## Tuning the uniaxial stress of VPt (Pmma) through the strain along [010] under uniaxial stress

The uniaxial stress of VPt (Pmma) is to be brought to 5.4 GPa, within 0.6 GPa, by choice of the strain along [010] under uniaxial stress. Runs at several settings are calculated with MACE-MPA-0 in MACE. Runs can be performed at the following settings only: -1.6, -0.8, +0.8 and +1.6 %.

First, -1.6 % is tried. This gives -6.4 GPa. It is known that more stretching needs more tensile stress. With the current value too low, the search was therefore moved to +0.8 %, which gave 2.7 GPa. The last two runs are joined by a straight line, which meets the target at about +1.51 %. The nearest setting, +1.6 %, gives 5.2 GPa. The target of 5.4 GPa is reached within the tolerance. No further settings were tried.